This section searches 8 crystals that contain nitrogen for a crystal with a band gap of 1.13 eV, to within 0.10 eV. Each candidate in turn is calculated in GPAW with r2SCAN. The structures used here are those obtained from a preceding relaxation with rVV10. Already available for all candidates is the mean atomic mass, listed in the following table.

```json
[
  {"candidate": "AlBN2", "structure": "P-6m2", "mean atomic mass (u)": 16.45},
  {"candidate": "GaN", "structure": "P6_3/mmc", "mean atomic mass (u)": 41.87},
  {"candidate": "B6SbN5", "structure": "R32", "mean atomic mass (u)": 21.39},
  {"candidate": "AlN", "structure": "P6_3/mmc", "mean atomic mass (u)": 20.49},
  {"candidate": "B6AsN5", "structure": "R32", "mean atomic mass (u)": 17.48},
  {"candidate": "BN", "structure": "P-6m2", "mean atomic mass (u)": 12.41},
  {"candidate": "B6PN5", "structure": "R32", "mean atomic mass (u)": 13.82},
  {"candidate": "BN", "structure": "P6_3/mmc", "mean atomic mass (u)": 12.41}
]
```

Earlier results for crystals that contain nitrogen show that those with a higher mean atomic mass mostly have a smaller band gap. This trend guides the choice of candidates. The search starts with B6AsN5. Its band gap is 1.95 eV. This is too high, so a crystal with a higher mean atomic mass comes next: AlN, with 20.49 u. It gives 2.33 eV. Here the rule of thumb fails, as the value for AlN has moved away from the target. Other factors besides the mean atomic mass must play a part, and further candidates are needed. Since the value exceeds the target, the search moves to B6SbN5, whose mean atomic mass of 21.39 u is higher. Its result is 1.20 eV. The crystal sought is therefore this one, found within the tolerance of the target after three runs.